Using PBEsol in VASP 6.6.1, we calculate the mean nearest-neighbour distance of Al3InN4 (P3m1) at several values of the biaxial strain in the (0001) plane until it reaches 1.910 Å, within 0.001 Å. Here the available settings are -2, -1, 0, +1 and +2 %, and results exist for no others.

We begin at +2 % and obtain 1.922 Å. The result up to now is too high. It is known that stretching a crystal usually moves its atoms apart, so the setting should be changed in that sense, and we therefore try 0 %, obtaining 1.914 Å.

The linear estimate from the last two runs is about −1.0 %, so the next run is at the nearest available setting, −1 %. It gives 1.910 Å. With this result inside the tolerance, the search is finished.